**Locating the pressure at which AlRh (CsCl type) reaches a set Fermi velocity**

The aim is to find the pressure at which AlRh (CsCl type) has a Fermi velocity of 5.73 ×10⁵ m/s, to within 0.02 ×10⁵ m/s. Calculations use PBEsol in Quantum ESPRESSO. The setting can take the values 0, 2.5, 5, 7.5 and 10 GPa, and runs at intermediate settings are not possible.

We start at 7.5 GPa and obtain 6.03 ×10⁵ m/s.

The first value is too high, and one point gives no direction. The run at 10 GPa returns 6.12 ×10⁵ m/s.

From the last two runs, a linear estimate gives -0.8 GPa. At 0 GPa, the closest available setting, the result is 5.73 ×10⁵ m/s.

That meets the target of 5.73 ×10⁵ m/s within the tolerance. The search ends after three runs.

Every run described above appears in the following table, in order of execution.

| pressure (GPa) | mean Fermi velocity (×10⁵ m/s) |
|---|---|
| 7.5 | 6.03 |
| 10 | 6.12 |
| 0 | 5.73 |